The goal is a maximum lasting d-shell moment of 0.6 μB, within 0.1 μB. The candidates are 14 crystals that contain nitrogen. We calculate them one after the other with PBEsol+DMFT, using w2dynamics. Before these calculations, the structures were relaxed with a different method, PBEsol. DMFT describes the paramagnet at 600 K.

For each candidate, the maximum instantaneous d-shell moment is known from earlier work. Here are the values.

| candidate | structure | max. instantaneous moment of a d shell (μB) |
|---|---|---|
| MnCN2 | P-6m2 | 4.76 |
| NiCN2 | Cmcm | 1.79 |
| NbGaN2 | P3m1 | 1.63 |
| VW3N4 | P3m1 | 1.74 |
| CoCN2 | P6_3/mmc | 1.33 |
| ZrVMoN3 | Imm2 | 1.72 |
| HfNbN2 | P6_3/mmc | 1.58 |
| NbAlN2 | P3m1 | 1.64 |
| CaTiN2 | I-42d | 1.38 |
| NbVN2 | P3m1 | 1.76 |
| ZrCrMoN3 | Imm2 | 2.01 |
| Mn3N2 | I4/mmm | 3.89 |
| Ta3Nb2N5 | P-6m2 | 1.57 |
| WMoN2 | P3m1 | 1.75 |

This rule holds for crystals that contain nitrogen in earlier results: if the maximum instantaneous d-shell moment is larger, the maximum lasting d-shell moment is mostly larger too. It guides the search.

1. The first candidate is NbAlN2. The calculation gives 0.1 μB.
2. This is too low. So we pick a crystal with a larger maximum instantaneous d-shell moment: ZrCrMoN3, with 2.01 μB. It gives 0.6 μB.

This value is close enough to 0.6 μB. We have found our crystal.